**Screening the minimum optical phonon frequency of crystals of space group F-43m**

Among 12 crystals of space group F-43m, we seek one whose minimum optical phonon frequency is 142.4 cm⁻¹ within 4.0 cm⁻¹, calculating candidates one by one with PBEsol in GPAW. The following table collects the bulk modulus of each candidate from earlier calculations.

```
candidate  bulk modulus (GPa)
ZrInFeCo                  176
AlCoNiRu                  217
TiAlIrRu                  246
Li2AuSn                    66
CsKPdF6                    16
HfInFeCo                  184
Li2ZnIr                    95
Si7PbC8                   202
Li2CdIr                    85
TiInFeCo                  193
LiBeCuIr                  157
LiGaInPt                  107
```

The choice is guided by earlier results for crystals of space group F-43m: in these, a higher bulk modulus mostly comes with a higher minimum optical phonon frequency.

First, Li2ZnIr is calculated, giving a minimum optical phonon frequency of 166.1 cm⁻¹. With the result above the target, the search moves to a lower bulk modulus and takes Li2AuSn (66 GPa), which gives 116.3 cm⁻¹. Joining the last two points by a straight line gives about 81 GPa as the bulk modulus for the target. Among those left, Li2CdIr at 85 GPa is nearest, with a result of 142.7 cm⁻¹. After three runs, Li2CdIr gives 142.7 cm⁻¹ and meets the target.